It is to be found which of 10 crystals of the Cu3Au type that contain mercury reaches a formation energy of −0.21 eV/atom to within 0.03 eV/atom. For this, PBEsol calculations in VASP are run on one candidate at a time. The following table lists the volume per atom of the candidates, taken from earlier calculations.

```
candidate  volume per atom (Å³)
NaHg3                     23.25
ZnHg3                     20.98
CuHg3                     19.20
AuHg3                     20.64
HgPt3                     16.09
ZrHg3                     20.87
TaHg3                     19.42
NiHg3                     18.14
BaHg3                     29.23
LaHg3                     25.53
```

For crystals of the Cu3Au type that contain mercury, it is known from earlier results that a larger volume per atom mostly goes with a lower formation energy. Candidates are chosen with this in mind. A first calculation was made for ZnHg3, giving 0.09 eV/atom. Since the result was too high, LaHg3 was chosen next for its larger volume per atom of 25.53 Å³. A value of −0.43 eV/atom was obtained. Drawing a straight line through the last two results gives a volume per atom of about 23.61 Å³ for the target. Among those left, NaHg3 (23.25 Å³) is nearest, and it yielded −0.20 eV/atom. The target of −0.21 eV/atom is met by this crystal, so the search is ended here.